Here, HSE06 calculations in VASP locate the pressure that gives LaScAl2O6 (P4/mmm) a minimum direct gap of 4.141 eV to within 0.004 eV. The calculations use crystal structures relaxed beforehand with another method, r2SCAN. Runs are possible at 0, 3, 6 and 9 GPa only.

At 0 GPa, the first calculation gives 4.080 eV. The first result, from a setting at the end of the range, lies below the target. The remaining settings all lie on one side, and the search picks 6 GPa from them. This run returns 4.141 eV. With this result inside the tolerance, the search concludes after two runs.